Looking through zinc-doped crystals for a given maximum gap near the Fermi level

Using r2SCAN in VASP 6.6.1, we calculate the maximum gap near the Fermi level of 10 zinc-doped crystals one at a time until one comes to 0.18 eV, within 0.04 eV.

From earlier calculations, the change in volume per atom of each candidate is already known, and the table below lists these values.

```
candidate  crystal structure                      defect  change in volume (%)
AlSb                wurtzite  Zn-doped, cell of 36 atoms                −0.359
BP               zinc blende  Zn-doped, cell of 54 atoms                 2.168
Ga3In2As5                R3m  Zn-doped, cell of 30 atoms                −1.996
Cd2SnO4                 Pbam  Zn-doped, cell of 28 atoms                −1.787
GaIn2N3                 P3m1  Zn-doped, cell of 24 atoms                −2.425
Al6As5P                   Pm  Zn-doped, cell of 24 atoms                −0.130
InI                     Cmcm  Zn-doped, cell of 28 atoms                −3.676
ScAlN2                  R-3m  Zn-doped, cell of 32 atoms                 1.214
In2AsP                  P3m1  Zn-doped, cell of 36 atoms                −1.468
LiVPO5                  Pnma  Zn-doped, cell of 32 atoms                 0.696
```

Previous results for zinc-doped crystals point to a simple trend, in which those with a larger change in volume per atom mostly also have a larger maximum gap near the Fermi level. The choice of candidates follows this trend.

The first candidate is Zn-doped ScAlN2, and its maximum gap near the Fermi level comes out as 1.01 eV. The result is above the target, so we pick a crystal with a smaller change in volume per atom. Zn-doped Ga3In2As5, at −1.996 %, gives 0.21 eV. With this result inside the tolerance, the search has found its crystal after two runs.